The aim was to find the pressure that brings the lattice parameter a of MoP (WC type) to 3.170 Å, within a tolerance of 0.002 Å, on the basis of PBEsol calculations carried out in SIESTA 5.4.2. Runs can be carried out only at 0, 2, 4, 6 and 8 GPa, with no intermediate settings.

At 0 GPa, the initial run returns 3.212 Å. With the current value too high, the choice of the next setting follows from the fact that pressure usually shortens the lattice parameters. Accordingly, 2 GPa is calculated next and yields 3.201 Å. According to a linear estimate from the last two runs, the target is reached at about 7.6 GPa. At 8 GPa, the closest available setting, we find 3.170 Å. Since this is within the tolerance, the search is complete after three runs.